Choosing the biaxial strain in the (100) plane that gives Nb2O5 (C2/m) a target effective electron mass

The effective electron mass of Nb2O5 (C2/m) is to be brought to 0.72 mₑ, within 0.01 mₑ, by choosing the biaxial strain in the (100) plane. Calculations use r2SCAN in the unnamed code. Only the settings -1.5, -0.75, 0, +0.75 and +1.5 % are available for calculation.

The first run, at 0 %, gives 0.67 mₑ.
The result is below the target. A second run at −0.75 % is needed to find the direction. It gives 0.63 mₑ.
A linear estimate from the last two runs places the target near +0.94 %. The run at +0.75 %, the nearest available setting, gives 0.72 mₑ.
The deviation from 0.72 mₑ is within the tolerance. In total, the search took three runs.